### Crystals of space group C2 with a chosen minimum direct gap

Which of these 9 crystals of space group C2 has a minimum direct gap of 1.3 eV, within 0.1 eV? The minimum direct gap is calculated with rev-vdW-DF2 in VASP, one candidate at a time. Earlier calculations already give the mean nearest-neighbour distance for every candidate, as listed here.

```
candidate,mean nearest-neighbour distance (Å)
MgSnP2S6,2.1942
Al3B5N8,1.5378
TiNiP2S6,2.1107
V2Sn3O8,1.8397
PtSnP2Se6,2.3063
Pt2SnSe4S2,2.4846
CoIrCl6,2.2691
TiZnAs2S8,2.2284
B2AsN,1.5955
```

As a guide, earlier results show that crystals of space group C2 with a larger mean nearest-neighbour distance mostly have a smaller minimum direct gap.

First up is PtSnP2Se6, with a result of 0.7 eV. To bring the value up, a crystal with a smaller mean nearest-neighbour distance is needed. TiNiP2S6, with a mean nearest-neighbour distance of 2.1107 Å, gives 0.4 eV. This does not follow the rule of thumb: TiNiP2S6 moves away from the target. Other factors besides the mean nearest-neighbour distance play a part, so more candidates are tried. To bring the value up, a crystal with a smaller mean nearest-neighbour distance is needed. B2AsN, with a mean nearest-neighbour distance of 1.5955 Å, gives 1.4 eV. The result falls within the tolerance, so this crystal is the answer and no more candidates need checking.